In this example we search among 13 films that contain zinc. The goal is a surface energy of 0.242 J/m², within 0.040 J/m². We run SevenNet-0 calculations in SevenNet, one candidate after another. Earlier calculations give the mean nearest-neighbour distance of each candidate. The table below lists these values.

| candidate | crystal structure | film | mean nearest-neighbour distance (Å) |
|---|---|---|---|
| Mg2ZnO3(010) | Immm | 4.3 Å | 2.1335 |
| ZnSiN2(11-20) | R3m | 4.6 Å | 1.7555 |
| Zn2CdO3(010) | Imm2 | 20.4 Å | 2.0143 |
| Zn3Hg2Se5(100) | Imm2 | 6.2 Å | 2.4897 |
| MgZn3S4(100) | Pmn2_1 | 7.7 Å | 2.3160 |
| ZnAsS(010) | Pnma | 3.7 Å | 2.2896 |
| CaZn2Sb2(10-11) | P-3m1 | 3.5 Å | 2.7767 |
| Na2ZnSnO4(010) | C2/m | 4.7 Å | 2.0609 |
| Ba2ZnMoO6(110) | Fm-3m | 11.6 Å | 2.1229 |
| MgZnSeS(11-20) | P3m1 | 10.0 Å | 2.4026 |
| ZnGaAu(10-10) | P-62m | 12.5 Å | 2.6671 |
| Mg3ZnO4(11-20) | R-3m | 4.5 Å | 2.0432 |
| ZnF2(001) | rutile | 6.3 Å | 1.9426 |

For films that contain zinc, a larger mean nearest-neighbour distance mostly goes with a lower surface energy. Earlier results show this. It helps us pick the next candidate.

Our first choice is Ba2ZnMoO6(110). For it we obtain 0.658 J/m².

The value lies above the target. The next candidate should have a larger mean nearest-neighbour distance. MgZn3S4(100) has 2.3160 Å, and it gives 0.460 J/m².

A straight line through the last two results puts the target at a mean nearest-neighbour distance of about 2.5286 Å. Of the remaining candidates, Zn3Hg2Se5(100) comes nearest (2.4897 Å), and it gives 0.238 J/m².

This is the crystal we were looking for. The search stops here.